A search over the biaxial strain in the (001) plane for a given density of LiAgSe (P4/nmm)

Task: find the biaxial strain in the (001) plane that gave LiAgSe (P4/nmm) a density of 6.20 g/cm³, to within 0.01 g/cm³. The calculations were done with revTPSS in VASP. Only -2, -1, 0, +1 and +2 % were open to calculation, so the answer had to be chosen from among these values.

At +1 %, the first calculation gave 6.06 g/cm³. At this stage the value was too low. It is known that stretching a crystal usually lowers its density. The search therefore continued with -1 %, and the result was 6.19 g/cm³. This fell within the tolerance, so the search was complete after two runs.